This search looks for the biaxial strain in the (001) plane that gives KHf2BiO6 (Amm2) a band gap of 3.22 eV. The tolerance is 0.02 eV. Each run uses PBE in GPAW. The search is limited to 0, +1.5, +3 and +4.5 %. Runs cannot be made at any other setting.

First run: at 0 %, the value is 3.48 eV. No setting lies past the one used first. That first value was too high. The search can therefore move in one direction only. It moves to +1.5 %, which gives 3.36 eV. A straight line through the last two runs reaches the target at about +3.2 %. The nearest available setting is +3 %. It gives 3.23 eV. This lies within the tolerance. The search took three runs.

Below is the full list of runs. The rows follow the order of the calculations.

```
strain (%),band gap (eV)
0,3.48
1.5,3.36
3,3.23
```